Strain along [11-20] under uniaxial stress as a control parameter for the volume per atom of SiS2 (CdI2 type)

For SiS2 (CdI2 type), the strain along [11-20] under uniaxial stress is sought at which the volume per atom comes to 18.03 Å³, with a tolerance of 0.01 Å³. Each run is a PET-OMat-S+D3(BJ) calculation in UPET. Calculations are available only at -1, -0.5, 0, +0.5 and +1 %.

The search starts at 0 %, where the result is 17.95 Å³.
So far the value is too low. It is known that stretching a crystal usually gives it more volume. The next run accordingly used +0.5 % and obtained 17.99 Å³.
A linear estimate from the last two runs places the target near +1.00 %. The closest setting that can be used is +1 %, and it yields 18.03 Å³.
With this result inside the tolerance, the search is complete.

The following table summarises every run discussed above, listed in the order of execution.

| strain (%) | volume per atom (Å³) |
|---|---|
| 0 | 17.95 |
| 0.5 | 17.99 |
| 1 | 18.03 |